We seek, among 11 crystals that contain selenium, a crystal with a Young's modulus of 49 GPa to within 2 GPa. Each candidate is calculated in turn with PBEsol, using the unnamed plane-wave code. As a starting point, the following table lists the volume per atom for each candidate, as known from earlier calculations.

| candidate | volume per atom (Å³) |
|---|---|
| Ba2Fe2H2Se2O (I4/mmm) | 18.0 |
| ZnCd3Te2SeS (Cm) | 28.5 |
| Zn3CdSe2S2 (P3m1) | 22.1 |
| Zn2Cd4Te3Se3 (Cm) | 28.9 |
| Bi2SeS2 (Pnma) | 25.3 |
| ZnCd3Se4 (P-43m) | 26.6 |
| ZnHgSe2 (P6_3mc) | 25.4 |
| Nb3Se4 (P6_3/m) | 21.2 |
| YSe (rock salt) | 23.0 |
| ZnCu2SiSe2S2 (C2) | 19.1 |
| MgPbSeS (P4/mmm) | 23.8 |

Earlier results for crystals that contain selenium show that those with a larger volume per atom mostly have a lower Young's modulus. This guides the choice among the candidates. We begin with ZnCu2SiSe2S2, for which the calculation gives 89 GPa. This is too high, so a crystal with a larger volume per atom comes next: MgPbSeS, whose volume per atom is 23.8 Å³. It gives 87 GPa. Being too high, this points towards a larger volume per atom. The candidate Zn2Cd4Te3Se3, with a volume per atom of 28.9 Å³, gives 46 GPa. Taking the last two results as lying on a straight line, one expects the target near a volume per atom of 28.5 Å³. We therefore calculate ZnCd3Te2SeS, whose volume per atom of 28.5 Å³ is the closest left, and obtain 46 GPa. This is too low, so a crystal with a smaller volume per atom comes next: ZnCd3Se4, whose volume per atom is 26.6 Å³. It gives 49 GPa. The value lies within the tolerance, so this is the crystal the search was meant to find.